### Screening crystals that contain hafnium for a prescribed band gap

Among 12 crystals that contain hafnium, one is to be found whose band gap equals 0.796 eV within a tolerance of 0.100 eV. The candidates are calculated one after another, with r2SCAN in GPAW. The crystal structures had been relaxed with r2SCAN+D3(BJ) before these calculations were made. Below, each candidate is listed together with its known mean atomic mass.

```
candidate    structure  mean atomic mass (u)
HfSnCl8            P-1                  58.1
HfSe2        CdI2 type                 112.1
ZrHfTaNbSe8       P2/m                  97.9
HfSnS4            P3m1                  70.9
HfCl4             P2/c                  64.1
HfTaSe4          P-3m1                 112.6
Hf2SnS6           C2/m                  74.2
HfPtTeSe3           Pm                 123.0
HfTe2        CdI2 type                 144.6
HfPtSe2S2           Pm                  99.3
HfSnS4           P-3m1                  70.9
HfSeS            P-3m1                  96.5
```

Among crystals that contain hafnium, a higher mean atomic mass has mostly been found to go with a smaller band gap. The choice of candidates is guided accordingly.

For HfCl4, taken first, the band gap comes out as 4.357 eV.

This is too high, so a crystal with a higher mean atomic mass is taken next: HfTe2, whose mean atomic mass is 144.6 u. It gives 0.000 eV.

From a linear estimate based on the last two results, the target should be met at a mean atomic mass near 129.9 u. The closest candidate left is HfPtTeSe3, with 123.0 u, for which 0.000 eV is obtained.

The value lies below the target. A candidate with a lower mean atomic mass is therefore needed, and HfSe2, with 112.1 u, is calculated, giving 0.809 eV.

This crystal is therefore the one sought, and the search is ended.